This search sought the pressure giving GeO2 (rutile) a lattice parameter a of 4.393 Å, within 0.003 Å. All runs used rigid-ion Morse with LAMMPS. Runs were possible only at 0, 3, 6, 9 and 12 GPa.

Run 1 was made at 0 GPa and gave 4.426 Å.

The last value came out too high. As pressure usually shortens the lattice parameters, the appropriate side was clear, and 6 GPa produced 4.393 Å.

The result fell inside the tolerance, so no further runs were made. The search took two runs.